Among 12 crystals that contain yttrium, we want one whose effective electron mass is 0.85 mₑ, within 0.04 mₑ. The effective electron mass is calculated for each candidate in turn, with PBEsol in VASP 6.6.1.

For each candidate, the minimum direct gap from earlier calculations is listed below.

| candidate | minimum direct gap (eV) |
|---|---|
| YV2GaO8 (I-4) | 1.84 |
| Y3GaN4 (Pm) | 1.15 |
| YZnGaO4 (R3m) | 2.45 |
| Y2BeAs2Te (P-6m2) | 1.42 |
| YInO3 (P3m1) | 1.98 |
| LaYSc2O6 (R32) | 3.91 |
| KYMgH6 (P3m1) | 2.20 |
| YAl2InN4 (P4/mmm) | 0.94 |
| KYZr2O6 (Amm2) | 4.06 |
| Y2HfGeO7 (Cm) | 4.37 |
| Y3In4N7 (C2/m) | 1.29 |
| Y2AsN (P3m1) | 1.31 |

Earlier work on crystals that contain yttrium gives a useful rule of thumb: larger minimum direct gap, mostly larger effective electron mass. That is what steers the next pick. We start with YInO3. Its effective electron mass is 0.30 mₑ. Since the value is too low, we try YZnGaO4, which has a larger minimum direct gap of 2.45 eV. Result: 0.34 mₑ. The result is below target, so a larger minimum direct gap is called for. KYZr2O6 has 4.06 eV and comes out at 1.14 mₑ. The result is above target, so a smaller minimum direct gap is called for. LaYSc2O6 has 3.91 eV and comes out at 0.85 mₑ. This crystal fits the requirement, which wraps up the search after four runs.